Goal: find, among 14 crystals of three elements, a crystal whose volume per atom is 15.895 Å³ within 0.800 Å³. Calculations use BLYP in SIESTA, one candidate at a time.

Already available for every candidate is the mean atomic mass, listed here.

| candidate | mean atomic mass (u) |
|---|---|
| CaZrP2 (R-3m) | 48 |
| Mg2Cd3Se5 (I-4m2) | 78 |
| ZrHf3O8 (Amm2) | 63 |
| ScAlN2 (R-3m) | 25 |
| Sr2HgSn (I4/mmm) | 124 |
| TaMn4Al8 (I4/mmm) | 47 |
| YTaO4 (P2/c) | 56 |
| ZrTiO4 (P-4m2) | 34 |
| HfSiO4 (Cmmm) | 45 |
| Mn3CrO6 (R3) | 31 |
| Ta6CN2 (P312) | 125 |
| SrNb2C2 (P2/m) | 59 |
| TiMo3N4 (P2/m) | 49 |
| Ca2HgSn (I4/mmm) | 100 |

Previous data on crystals of three elements link a higher mean atomic mass to a larger volume per atom in most cases, and that steers which candidate comes next.

For Mn3CrO6, the first candidate, the calculated volume per atom is 10.303 Å³. Too low. Next is YTaO4, which has a higher mean atomic mass (56 u), giving 13.036 Å³. A linear estimate from the last two results places the target near a mean atomic mass of 82 u. The closest remaining candidate is Mg2Cd3Se5 (78 u), which gives 29.682 Å³. The two most recent results, joined by a straight line, point to a mean atomic mass of roughly 60 u. SrNb2C2, with 59 u, is the nearest remaining candidate, and its calculation gave 18.466 Å³. All four runs are done, and the search stops without a crystal that meets the target of 15.895 Å³. By the rule we followed and the values in hand, the mean atomic mass should lie between 56 u and 59 u. Among the candidates not yet tried, none lies there. Best so far: SrNb2C2, with 18.466 Å³.